Calculations with CP2K 2026.2 at the LDA level were used to find the strain along [100] under uniaxial stress for which the volume per atom of NaBiS2 (I4_1/amd) lies within 0.030 Å³ of 22.389 Å³. Only a fixed set of settings could be run, namely -1.2, 0, +1.2 and +2.4 %.

A first run at +2.4 % resulted in 22.799 Å³. The last result was too high, and because stretching a crystal usually gives it more volume, the following run used 0 %. It returned 22.409 Å³. This is within the tolerance, so the search ended there after two runs.